At which biaxial strain in the (100) plane does the Fermi velocity of CoNiSi2 (P4/mmm) come to 3.77 ×10⁵ m/s, within 0.02 ×10⁵ m/s? Calculations with PBE in FLEUR MaX-R8.1 are used to answer this. Prior to these calculations, the structures were relaxed with PBEsol. Calculations are available only at the following settings: -3.6, -2.4, -1.2 and 0 %.

A first calculation at -1.2 % gives 3.95 ×10⁵ m/s. Too high so far. The direction cannot be inferred from a single run, so the next run is at -2.4 %, with a result of 3.77 ×10⁵ m/s. The deviation from the target is within the tolerance. The search therefore ends.